The target is a maximum zone-centre phonon frequency without LO shift of 756 cm⁻¹, within 10 cm⁻¹, among 8 crystals of space group Amm2. Each candidate is calculated separately with SevenNet-0 in SevenNet. The mean atomic mass of each candidate is already known:

| candidate | mean atomic mass (u) |
|---|---|
| Sr2TaBiO6 | 66.12 |
| Si3Ge4Pb | 72.75 |
| Si15C | 27.08 |
| Ge15C | 68.84 |
| BaCaSn2O6 | 51.08 |
| Mg2SeSO8 | 23.97 |
| Sn15C | 112.04 |
| Zr2TiGe3O9 | 39.48 |

For crystals of space group Amm2, earlier results link a higher mean atomic mass to lower values of maximum zone-centre phonon frequency without LO shift in most cases, which guides the choice of candidate. First comes Mg2SeSO8, which gives 1129 cm⁻¹. The value is too high, so Sr2TaBiO6 is tried next for its higher mean atomic mass of 66.12 u. It gives 803 cm⁻¹. By a straight line through the last two points, the target lies at a mean atomic mass near 72.20 u. The closest candidate left, Si3Ge4Pb at 72.75 u, yields 340 cm⁻¹. The last two results, joined by a straight line, suggest a mean atomic mass of about 66.79 u. Among the rest, Ge15C (68.84 u) is nearest. It gives 521 cm⁻¹. The results so far and the rule that guided the search place the wanted mean atomic mass between 66.12 u and 68.84 u, but no untried candidate falls in that range. The closest result, after four runs, was that of Sr2TaBiO6, at 803 cm⁻¹.